The search covers 12 films with (11-20) faces that contain oxygen. Goal: an ionisation energy of 6.9 eV, within 0.1 eV. Each candidate is run separately with r2SCAN+D3(BJ)-ATM in the unnamed code.

Candidates and their band gap, from earlier calculations:

```
candidate         crystal structure    film  band gap (eV)
RbBrO3(11-20)                   R3m   6.1 Å          4.937
Y2O3(11-20)                   P-3m1   5.5 Å          2.636
MgZnO2(11-20)                  R-3m   4.5 Å          0.481
LaAlO3(11-20)                  R-3c  10.7 Å          4.259
LiTaO3(11-20)                   R3c  10.4 Å          4.015
AlGaCu2O4(11-20)              P-3m1   7.4 Å          1.246
CuScO2(11-20)                  R-3m   8.0 Å          2.475
MgZn2O3(11-20)                 P3m1   8.2 Å          2.171
LaYO3(11-20)                  P-3m1   3.8 Å          3.276
KSrCO3F(11-20)                P-6m2   5.2 Å          4.247
KBrO3(11-20)                    R3m  14.8 Å          4.381
Sc6TeO12(11-20)                 R-3   9.2 Å          3.803
```

Earlier results for films with (11-20) faces that contain oxygen show that a larger band gap mostly goes with a higher ionisation energy. This guides the choice. LaYO3(11-20) comes first, with an ionisation energy of 4.5 eV. Below target, so RbBrO3(11-20) is chosen for its larger band gap of 4.937 eV. It yields 6.9 eV. The search ends here, after two runs. This crystal is the one sought.